This memo records a search among 11 crystals that contain selenium for a band gap of 1.69 eV within 0.06 eV, calculating one candidate at a time with HSE06@PBE in GPAW. The geometries used here come from an earlier relaxation with r2SCAN.

Each candidate's mean atomic mass is available in advance, as listed:

| candidate | structure | mean atomic mass (u) |
|---|---|---|
| K6ZnSe4 | P6_3mc | 56.0 |
| Ba4Ge2TeSe4S3 | Pm | 88.2 |
| Mg2Zn2SeS3 | P3m1 | 44.3 |
| Mg2PbTe2Se | Cm | 98.3 |
| Au3AsSe3 | R3c | 129.0 |
| MgCd3HgSe5 | Cm | 95.7 |
| Mg3HgSe2S2 | P3m1 | 61.9 |
| ZnPbTeSe | P3m1 | 119.8 |
| K2SeBr3Cl3 | R3m | 55.9 |
| Zn3Se2S | Cmc2_1 | 64.4 |
| Bi3SbTe5Se | Cm | 146.6 |

Guide for crystals that contain selenium: a higher mean atomic mass mostly means a smaller band gap, according to earlier results. The search starts with Bi3SbTe5Se, which gives 0.83 eV. Since the value falls short of the target, Mg2PbTe2Se is chosen next for its lower mean atomic mass of 98.3 u. Result: 1.72 eV. The target of 1.69 eV is met by this crystal, and the search stops here.